Finding the biaxial strain in the (0001) plane at which BaSr3F8 (R-3m) reaches a target in-plane stress

The question addressed here is the biaxial strain in the (0001) plane needed for the in-plane stress of BaSr3F8 (R-3m) to reach -0.6 GPa within 0.1 GPa. It is answered by PET-MAD-S 1.6+D3(BJ) calculations run in UPET 0.3.1. Calculations are available only at -1, -0.5, +0.5 and +1 %.

The first run, at -1 %, gives -1.2 GPa. It is known that more stretching needs more tensile stress. Given a result that is too low, the search continued with -0.5 %, which gave -0.6 GPa. This satisfies the tolerance around the target -0.6 GPa, and the search concludes after two runs.